## Target minimum direct gap of GaIn3Se4 (Cm): scan over strain along [010] under uniaxial stress

Calculations with RPBE in GPAW were used to find the strain along [010] under uniaxial stress giving GaIn3Se4 (Cm) a minimum direct gap of 0.36 eV, within 0.01 eV. The crystal structures had been relaxed with PBE+D3(BJ) beforehand. Only the settings 0, +1.2, +2.4 and +3.6 % were available for the runs.

The search began at 0 %, which gave 0.44 eV. After the first run at an extreme setting gave a value that was too high, the search was limited to settings on one side. The result for +2.4 % was 0.26 eV.

The last two runs, joined by a straight line, met the target near +1.1 %. The next run used +1.2 %, as near as was available, and gave 0.35 eV. This was close enough to 0.36 eV, and the search was closed after three runs.

Each run described above appears below, in the order in which it was made.

| strain (%) | minimum direct gap (eV) |
|---|---|
| 0 | 0.44 |
| 2.4 | 0.26 |
| 1.2 | 0.35 |